I want the effective hole mass of Sc3AlInN5 (R3m) to come to 0.596 mₑ, within 0.002 mₑ, and I search for the biaxial strain in the (0001) plane that achieves this with PBEsol calculations in VASP 6.6.1. Keep in mind that the calculations cover just 0, +1, +2 and +3 %. Values in between were not computed.

I begin with 0 %, which yields 0.513 mₑ. My first run already used a setting at one end of the range, and its value came out too low. That leaves only settings on one side, so I try +2 % next. It gives 0.596 mₑ. That is close enough to 0.596 mₑ, and the search ends.